For WMoTeSe3 (P3m1), the strain along [0001] under uniaxial stress is sought at which the band gap comes to 0.516 eV, with a tolerance of 0.006 eV. Each run uses PBE+D3(BJ) as implemented in VASP. The available runs are restricted to the settings -2.4, -1.6, -0.8 and 0 %.

A first calculation at 0 % gives 0.643 eV. Because the initial run was made at the extreme setting and its value was too high, the search could continue in one direction only. At -1.6 % the value is 0.556 eV. The last two results, joined by a straight line, reach the target at roughly -2.34 %. At -2.4 %, the nearest available setting, the result is 0.516 eV. The result agrees with the target of 0.516 eV within the tolerance, so no further run is needed.